**Search among crystals of space group P-3m1 that contain nitrogen for a given density of states near the Fermi level**

Sought: which of 9 crystals of space group P-3m1 that contain nitrogen has a density of states near the Fermi level of 0.33 states/eV per atom, within 0.01 states/eV per atom. The density of states near the Fermi level is calculated with optB88-vdW in CP2K 2026.2, one candidate at a time. The geometries used here come from an earlier relaxation with PBE.

Known in advance for all candidates is the mean atomic mass, given in the following table.

```
candidate	mean atomic mass (u)
ZrHf2CN2	81.37
Ti2NbCN2	38.11
TaMoN2	76.23
Hf2NbN3	81.98
Ti2NbN3	38.44
Ti2CN	30.44
WMo3N4	65.96
Ti3CN2	30.60
Zr2NbN3	52.90
```

The choice was guided by earlier results for crystals of space group P-3m1 that contain nitrogen: where the mean atomic mass is higher, the density of states near the Fermi level is mostly lower.

A first calculation, for WMo3N4, gives 0.37 states/eV per atom.

The result is too high, so a crystal with a higher mean atomic mass is taken next: Hf2NbN3, with 81.98 u. It gives 0.34 states/eV per atom.

The crystal sought has been found.